Search among crystals of space group P6_3/mmc for a target shear modulus

Among 13 crystals of space group P6_3/mmc, I searched for one with a shear modulus within 2.00 GPa of 51.66 GPa, calculating the candidates one at a time with PBEsol in VASP. The table below lists the mean nearest-neighbour distance of each candidate, taken from earlier calculations.

```
candidate	mean nearest-neighbour distance (Å)
GaAgO2	2.02
NaNbS2	2.56
LiGaC	2.19
AlAgO2	1.96
SrAlSn	2.93
CsCl	3.37
Ca3BPO3	1.95
BaLiP	2.84
InAgO2	2.09
LiAgGe	2.67
ScInO3	2.08
CsNa2	4.05
Ti2Zn	2.62
```

I relied on a trend seen in earlier results for crystals of space group P6_3/mmc: where the mean nearest-neighbour distance is larger, the shear modulus mostly falls. For the first candidate, Ti2Zn, the shear modulus is 48.42 GPa. That is too low, so I turned next to a crystal with a smaller mean nearest-neighbour distance: NaNbS2, whose mean nearest-neighbour distance is 2.56 Å. It gives 52.93 GPa. This crystal meets the target of 51.66 GPa, and I ended the search here.